The task is to find a crystal with an elastic constant C11 of 395 GPa, within 20 GPa, among 10 crystals of three elements. Each candidate is calculated separately with PBEsol in VASP.

Earlier calculations give the mean nearest-neighbour distance of every candidate. These values are collected in the following table.

```json
[
  {"candidate": "CeIr3B", "structure": "Pm-3m", "mean nearest-neighbour distance (Å)": 2.2855},
  {"candidate": "AlGa3Sb4", "structure": "P-4m2", "mean nearest-neighbour distance (Å)": 2.6516},
  {"candidate": "LiBS2", "structure": "I-42d", "mean nearest-neighbour distance (Å)": 2.0487},
  {"candidate": "Hf2InN", "structure": "P6_3/mmc", "mean nearest-neighbour distance (Å)": 2.4343},
  {"candidate": "Hf3NbB8", "structure": "P6/mmm", "mean nearest-neighbour distance (Å)": 2.0217},
  {"candidate": "Na2Zn3Te4", "structure": "P-43m", "mean nearest-neighbour distance (Å)": 2.7680},
  {"candidate": "AlGaS5", "structure": "I-4", "mean nearest-neighbour distance (Å)": 2.3055},
  {"candidate": "ZnHgSe2", "structure": "R3m", "mean nearest-neighbour distance (Å)": 2.4988},
  {"candidate": "Nb3VC4", "structure": "Pm-3m", "mean nearest-neighbour distance (Å)": 2.1923},
  {"candidate": "SrGa3Pt", "structure": "I4mm", "mean nearest-neighbour distance (Å)": 2.6510}
]
```

Among crystals of three elements, a larger mean nearest-neighbour distance has in earlier results mostly gone together with a lower elastic constant C11. The search draws on this tendency. We begin with Nb3VC4, which gives 719 GPa. The next candidate, ZnHgSe2, has a larger mean nearest-neighbour distance of 2.4988 Å, since the last result was too high. It gives 83 GPa. A linear estimate gives a mean nearest-neighbour distance of about 2.3484 Å for the target. Of the candidates left, AlGaS5 lies closest, at 2.3055 Å. It gives 74 GPa. With AlGaS5, the search moves away from the target. The mean nearest-neighbour distance clearly does not account for everything. We proceed nonetheless. Since the value is too low, the next candidate should have a smaller mean nearest-neighbour distance. For CeIr3B (2.2855 Å), the result is 387 GPa. This meets the target of 395 GPa within the tolerance. The crystal sought has been found after four runs.